## Screening crystals with the wurtzite structure for a target minimum direct gap

In this section, 10 crystals with the wurtzite structure were searched for one with a minimum direct gap of 2.78 eV to within 0.09 eV. The runs were made one after another with r2SCAN+D3(BJ) in GPAW. The crystal structures had been relaxed beforehand with r2SCAN.

For every candidate, the mean atomic mass had been known beforehand. The values are given below.

\begin{tabular}{lr}
\hline
candidate & mean atomic mass (u) \\
\hline
AlSb & 74 \\
CdS & 72 \\
MgSe & 52 \\
ZnS & 49 \\
CdSe & 96 \\
ZnTe & 96 \\
CdTe & 120 \\
SiC & 20 \\
ZnSe & 72 \\
AlAs & 51 \\
\hline
\end{tabular}

Among crystals with the wurtzite structure, a higher mean atomic mass had mostly gone with a smaller minimum direct gap in earlier results. The choice of candidates followed this trend.

The search began with CdTe, which gave 1.19 eV. The value lay below the target. The next candidate therefore had a lower mean atomic mass: AlSb, with 74 u, which gave 1.40 eV. Too low a value led to ZnS, whose mean atomic mass of 49 u was lower. The calculation gave 2.79 eV. With this, the crystal in question had been found, and the search concluded.